For Cs2SiCl2F4 (I4/mmm), the biaxial strain in the (110) plane is sought at which the energy above the undeformed crystal comes to 0.7 meV/atom, with a tolerance of 0.1 meV/atom. The runs are r2SCAN calculations performed in GPAW. Calculations can be carried out only at -1, -0.5, +0.5 and +1 %.

The first run, at +1 %, gives -0.2 meV/atom.

The search began at an extreme of the available settings. The value obtained there was too low, which leaves only settings on one side. Of these, -0.5 % is taken next and gives 0.2 meV/atom.

Since the last step moved towards the target without reaching it, the setting is advanced further, to -1 %, where the value is 0.7 meV/atom.

This value meets the target of 0.7 meV/atom within the tolerance, and no further run is needed.